# Finding the biaxial strain in the (001) plane that gives HfSi2SnO8 (I-4m2) a chosen volume per atom

For HfSi2SnO8 (I-4m2), the volume per atom should reach 10.455 Å³, within 0.010 Å³. The biaxial strain in the (001) plane needed is found with LDA in SIESTA. Calculations are available only at -1.5, -1, -0.5 and 0 %.

At 0 %, the first run gives 10.520 Å³. -1 % comes next and gives 10.380 Å³. It was chosen because the value so far is too high and stretching a crystal usually gives it more volume. The last two runs, joined by a straight line, point to about -0.46 %. At -0.5 %, the nearest available setting, the value is 10.450 Å³. The result is within the tolerance, and no further run is needed.

For reference, the runs are listed below in the order they were made.

```
strain (%)  volume per atom (Å³)
0                         10.520
-1                        10.380
-0.5                      10.450
```